Dependence of the density of Cu2AsCl (P3m1) on pressure

The question is at which pressure the density of Cu2AsCl (P3m1) comes to 5.84 g/cm³ to within 0.02 g/cm³. It is answered by calculations with r2SCAN in GPAW. The protocol allows calculations at 0, 1.5, 3 and 4.5 GPa and at no intermediate or further settings.

The first run is made at 0 GPa and gives 5.73 g/cm³.

At this stage the result is too low, and pressure raises the density. Setting 3 GPa is therefore run next. It gives 5.96 g/cm³.

Estimate (straight line through the last two runs): about 1.4 GPa. Next run at 1.5 GPa, nearest available. Result: 5.84 g/cm³.

The result agrees with the target of 5.84 g/cm³ to within the tolerance, so the search is complete after three runs.